# Dependence of the mean nearest-neighbour distance of Rb2S (antifluorite) on pressure

A search was made for the pressure that brought the mean nearest-neighbour distance of Rb2S (antifluorite) to 3.131 Å, within 0.010 Å, using calculations with r2SCAN in VASP. No settings other than 0, 2, 4, 6 and 8 GPa could be used for the runs.

A first calculation was carried out at 0 GPa and gave 3.367 Å. The current value was too high, and because pressure usually brings the atoms closer together, the search turned to the side this implied. At 2 GPa the result was 3.264 Å. A straight line through the last two results reached the target at about 4.6 GPa. The nearest available setting was 4 GPa, which gave 3.192 Å. A linear estimate put the target at approximately 5.7 GPa. The closest setting that could be used was 6 GPa, where the result was 3.136 Å. As this was within the tolerance, the search stopped at that point.

The following table records every run in the sequence in which it was carried out.

| pressure (GPa) | mean nearest-neighbour distance (Å) |
|---|---|
| 0 | 3.367 |
| 2 | 3.264 |
| 4 | 3.192 |
| 6 | 3.136 |